I want to find the strain along [110] under uniaxial stress at which NiCu (P4/mmm) has a mean nearest-neighbour distance of 2.4754 Å, to within 0.0007 Å. The runs use PBEsol in VASP. The calculations can be set up at -1, -0.5, 0, +0.5 and +1 %, and at no other settings.

First run: at 0 %, the value is 2.4683 Å.

So far the result is too low. It is known that stretching a crystal usually moves its atoms apart. That points to +1 % as the next setting, and it gives 2.4752 Å.

With this result inside the tolerance, the search is complete after two runs.